Biaxial strain in the (110) plane as a means of setting the minimum direct gap of BaTiO3 (P4mm)

This study identifies, by calculation, the biaxial strain in the (110) plane required for the minimum direct gap of BaTiO3 (P4mm) to equal 2.08 eV within 0.02 eV. All runs use PBEsol as implemented in VASP. The settings considered here are limited to -2.4, -1.6, -0.8 and 0 %.

An initial run at 0 % yields 2.17 eV. With the extreme setting yielding an excessive value in the first run, the remaining candidates all lie on a single side. The subsequent calculation at −1.6 % returns 1.95 eV.

A linear estimate based on the last two runs places the target near −0.65 %. The closest setting available is −0.8 %, which yields 2.07 eV. The result agrees with 2.08 eV to within the tolerance, so the search ends here, after three runs in total.